We want to find the pressure at which the change in volume per atom of YTaO4 (P-4m2) reaches -2.419 %, within 0.200 %. We answer this with calculations using r2SCAN in VASP. Only the following settings are possible for the runs: 2.5, 5, 7.5 and 10 GPa.

The first run is at 7.5 GPa. It gives -3.571 %. This is below the target. We cannot yet tell which way to move. A second run at 10 GPa gives -4.610 %. The last two runs give a linear estimate of about 4.7 GPa. The nearest available setting is 5 GPa. It gives -2.469 %. So the target of -2.419 % is met within the tolerance. It took three runs.